**Finding the pressure at which GeTeO4 (Cmmm) reaches a wanted mean nearest-neighbour distance**

For GeTeO4 (Cmmm), we ask which pressure gives a mean nearest-neighbour distance of 1.9486 Å, with a tolerance of 0.0030 Å, and answer it with PBE runs in CP2K. Runs can be performed at 0, 5, 10, 15 and 20 GPa, but not at any intermediate setting.

We start at 0 GPa, which gives 1.9956 Å. The result so far is too high. Since pressure usually brings the atoms closer together, we move to 5 GPa, which gives 1.9752 Å. Fitting a straight line to the last two runs gives about 11.5 GPa. Running at 10 GPa, the nearest setting, yields 1.9576 Å. We moved in the right direction but fell short, and try 15 GPa next. It gives 1.9421 Å. Between the neighbouring settings 10 GPa and 15 GPa the result passes through 1.9486 Å, yet neither run falls within the tolerance. Of the two, 15 GPa is closer, giving 1.9421 Å. Interpolating linearly, we expect the target at roughly 12.9 GPa.